Finding the biaxial strain in the (0001) plane that gives HfSe2 (CdI2 type) the wanted density

Our question is this: which biaxial strain in the (0001) plane brings the density of HfSe2 (CdI2 type) to 7.592 g/cm³, to within 0.010 g/cm³? To find out, we run calculations with PET-OMat-S+D3(BJ) in UPET 0.3.1. We can only run the calculations at the following settings: -0.75, 0, +0.75 and +1.5 %. Values in between are not available.

The calculation at 0 % comes first and gives 7.673 g/cm³. So far the value is too high. Here some physics helps: stretching a crystal usually lowers its density. Following that, we try +1.5 % and get 7.503 g/cm³. Following a straight line through the last two runs, the target should be at about +0.71 %. So we try +0.75 %, the nearest available setting, and get 7.586 g/cm³. That is close enough to the target of 7.592 g/cm³, so the search stops here after three runs.